## Finding a crystal with a specified band gap among crystals of two elements

We screen 11 crystals of two elements for a band gap of 3.202 eV, with a tolerance of 0.200 eV. Each calculation uses HSE06@PBE in GPAW 26.7.0 and treats a single candidate. The crystal structures were relaxed beforehand with PBE+D3(BJ). The mean atomic mass is already known for every candidate, as listed below.

```
candidate    structure  mean atomic mass (u)
Sb2S3             Pnma                  67.9
CdTe       zinc blende                 120.0
P2Se3             Pnma                  59.8
H2O             C222_1                   6.0
Bi2Se3            Pnma                 131.0
ZrSe2           P2_1/c                  83.1
SnS2             Fd-3m                  60.9
ZnCl2           Pna2_1                  45.4
HfCl4             P2/c                  64.1
ZnO          rock salt                  40.7
WSe2               R3m                 113.9
```

Among crystals of two elements, those with a higher mean atomic mass mostly have a smaller band gap, according to earlier results. The search uses this trend. ZrSe2 is calculated first. The result is 1.144 eV. The result is too low. We therefore pick a crystal with a lower mean atomic mass: ZnO, at 40.7 u. It gives 2.634 eV. The result undershoots. A lower mean atomic mass should help, so we take H2O (6.0 u). It returns 6.878 eV. The search ends without a match. The results so far and the search rule place the wanted crystal at a mean atomic mass between 6.0 u and 40.7 u. No untried candidate has a mean atomic mass in that range. The closest result was that of ZnO, at 2.634 eV.